Among 10 crystals that contain zinc, we seek one with an elastic constant C11 of 118.8 GPa ± 10.0 GPa, computing candidates in turn with SevenNet-0 using SevenNet 0.13.0. Each candidate's mean nearest-neighbour distance, taken from earlier calculations, is listed in the table.

```
candidate           structure  mean nearest-neighbour distance (Å)
TaZnO3       cubic perovskite                                2.165
Ca2ZnO3                 P-6m2                                2.231
MgZnGa4O8               F-43m                                2.004
ZnPbSe2                  R-3m                                2.821
Zn6SeSO4                P-3m1                                2.258
ZnCrInFe                 P4mm                                2.541
ZnSiO3                    R3c                                1.833
ZnBe2Cd2Te5               R3m                                2.576
ScZn2Al3O8               R-3m                                1.955
Zn3BeS4                  P3m1                                2.268
```

Earlier results for crystals that contain zinc show that a larger mean nearest-neighbour distance mostly goes with a lower elastic constant C11, which guides the choice.

1. The first candidate, ZnSiO3, gives 438.5 GPa.
2. This is too high, so a crystal with a larger mean nearest-neighbour distance follows: ZnBe2Cd2Te5 (2.576 Å), giving 64.7 GPa.
3. From a straight line through the last two points, the target lies at a mean nearest-neighbour distance near 2.468 Å. We calculate ZnCrInFe (2.541 Å) and obtain 84.5 GPa.
4. This is too low, so a crystal with a smaller mean nearest-neighbour distance follows: Zn3BeS4 (2.268 Å), giving 115.2 GPa.

The search stops here: this is the crystal sought.